Reaching a chosen in-plane stress in BiSb3Te5Se (Cm) by adjusting biaxial strain in the (100) plane

We want to find the biaxial strain in the (100) plane at which BiSb3Te5Se (Cm) attains an in-plane stress of 1.490 GPa, to within 0.200 GPa. This is done with a series of calculations using PBE+D3(BJ) in VASP 6.6.1. The settings available for the runs are limited to -2.4, -1.2, +1.2 and +2.4 %.

A first calculation at -1.2 % returns -0.876 GPa. The result up to this point is too low. It is known that more stretching needs more tensile stress, so the setting has to be shifted accordingly, and with +1.2 % the calculation gives 0.818 GPa. Drawing a straight line through the two latest results, we expect the target near +2.2 %. We therefore run at +2.4 %, the closest setting available, and obtain 1.567 GPa. The result is close enough to the target value of 1.490 GPa to fall within the tolerance, and the search is complete after three runs.